## Identifying a crystal with the required effective hole mass from among crystals that contain zinc

The task is to find which of 9 crystals that contain zinc has an effective hole mass of 0.41 mₑ, to within 0.03 mₑ. The effective hole mass is calculated for one candidate at a time with PBE in SIESTA. Structural relaxation was carried out separately, with LDA, prior to these calculations. For each candidate, the band gap from previous calculations is tabulated below.

```
candidate,structure,band gap (eV)
Zn2CdHg2Te5,Cm,0.57
MgZnO2,P3m1,1.82
Zn5CdHg2Se8,Pm,0.67
Zn5CdHg2S8,Pm,1.35
Mg7ZnO8,Cmmm,3.84
ZnCd6S7,I-4m2,1.51
Zn5Hg3S8,Pm,1.12
ZnPbS2,R3m,0.58
Zn5CdHg2Te8,Pm,0.83
```

Among crystals that contain zinc, a larger band gap has generally gone with a larger effective hole mass in earlier results, and the search is steered accordingly. We began with Zn5CdHg2Se8, which gives 0.20 mₑ. Next comes Zn5CdHg2Te8, chosen for its larger band gap of 0.83 eV because the last result was too low, and it yields 0.18 mₑ. The result for Zn5CdHg2Te8 does not follow the trend with band gap, so the band gap is clearly not all that counts. Next comes Zn5CdHg2S8, chosen for its larger band gap of 1.35 eV because the last result was too low, and it yields 0.41 mₑ. The result lies within tolerance of the target of 0.41 mₑ, so the search closes with this crystal.